### Finding the biaxial strain in the (001) plane that gives ZrTiPb2O6 (I4mm) a wanted band gap

The task is to find the biaxial strain in the (001) plane at which the band gap of ZrTiPb2O6 (I4mm) reaches 2.331 eV, within 0.006 eV. We answer it with PBE calculations in SIESTA. Here the available settings are -2.4, -1.6, -0.8 and 0 %, and results exist for no others.

We begin at 0 % and obtain 2.307 eV. We started at one end of the available settings, and the value there is too low. Only the settings on the opposite side can help, so the next run uses −1.6 % and yields 2.347 eV. A straight line through the last two runs reaches the target at about −0.96 %. The nearest available setting is −0.8 %, which gives 2.319 eV. Although 2.331 eV falls between the results for the neighbouring settings −1.6 % and −0.8 %, neither of them comes within the tolerance, so the search ends without a match. Of the two, −0.8 % comes closest with 2.319 eV, and interpolating linearly between them puts the target near −1.14 %.